### Dependence of the mean nearest-neighbour distance of GaIn2SbAs2 (Imm2) on biaxial strain in the (001) plane

The biaxial strain in the (001) plane at which the mean nearest-neighbour distance of GaIn2SbAs2 (Imm2) reaches 2.6542 Å, within 0.0010 Å, is determined from MACE-MPA-0 calculations performed with MACE. No settings other than -1.5, -0.75, 0, +0.75 and +1.5 % were available for the calculations.

The first run, at +0.75 %, gives 2.6481 Å. +1.5 % was tried next, because the value so far was too low and stretching a crystal usually moves its atoms apart. It gave 2.6539 Å. With this value, the target of 2.6542 Å is reached within the tolerance after two runs, and the search was stopped.